The target is a minimum direct gap of 1.22 eV ± 0.10 eV. Among 10 crystals of three elements, candidates are calculated one by one using AM05 (SIESTA). All structures had been relaxed with HSE06 prior to these calculations. Prior values of mean atomic mass for every candidate are given in the table below.

| candidate | structure | mean atomic mass (u) |
|---|---|---|
| Al2TeSe2 | P1 | 67.90 |
| Na2CO3 | P6_3/mcm | 17.66 |
| Ga2TeSe2 | P1 | 85.00 |
| AlAgO2 | P6_3/mmc | 41.71 |
| K2CO3 | P6_3/mcm | 23.03 |
| AlCuO2 | R-3m | 30.63 |
| HfTi3O8 | Immm | 37.51 |
| ScInS2 | P6_3/mmc | 55.97 |
| GaAgTe2 | I-42d | 108.20 |
| YVO4 | I4_1/a | 33.97 |

For crystals of three elements, a smaller minimum direct gap is mostly found together with a higher mean atomic mass, according to earlier results. Candidates are chosen accordingly.

1. The search starts with AlAgO2: 2.52 eV.
2. The next candidate, Al2TeSe2, has a higher mean atomic mass of 67.90 u, chosen because the last result was too high. Its result is 2.19 eV.
3. Since the result is too high, the next candidate has a higher mean atomic mass. Ga2TeSe2, with 85.00 u, gives 1.19 eV.

This is the crystal that was sought, and the search ends.